To determine at which pressure the mean nearest-neighbour distance of Mo4SeS7 (P3m1) comes to 2.4031 Å (within 0.0007 Å), we performed a series of PBE+D3(BJ) calculations with VASP. Runs can be carried out only at 0, 1, 2, 3 and 4 GPa, with no intermediate settings.

A first calculation at 1 GPa gives a value of 2.4064 Å.
It is known that pressure usually brings the atoms closer together. As the value reached so far is too high, the search moves to the side this points to, where 2 GPa gives 2.4030 Å.
With this result inside the tolerance, the search stops, having taken two runs in total.